In this exercise, we look for the biaxial strain in the (001) plane at which PbTiO3 (P4mm) has a density of 8.22 g/cm³, to within 0.01 g/cm³. The calculations use LDA in VASP 6.6.1. In this exercise, calculations are limited to 0, +1.2, +2.4 and +3.6 %.

At +1.2 %, the first calculation gives 8.31 g/cm³.
At this point the result is too high, and stretching a crystal usually lowers its density. The search therefore continues with +2.4 %, which yields 8.22 g/cm³.
We are within the tolerance now, so the search stops here after two runs.